# Search over biaxial strain in the (10-10) plane for a target volume per atom of SrGaGeH (P3m1)

For SrGaGeH (P3m1), the biaxial strain in the (10-10) plane is varied until the volume per atom comes to 19.468 Å³, within 0.060 Å³. The calculations use PBEsol in CP2K. Calculations are limited to -2, -1, 0, +1 and +2 %.

The search begins at +2 %, which gives 19.764 Å³.
The search moves to +1 %, because the value is too high and stretching a crystal usually gives it more volume. At +1 % the result is 19.462 Å³.
That meets the target of 19.468 Å³. Search complete.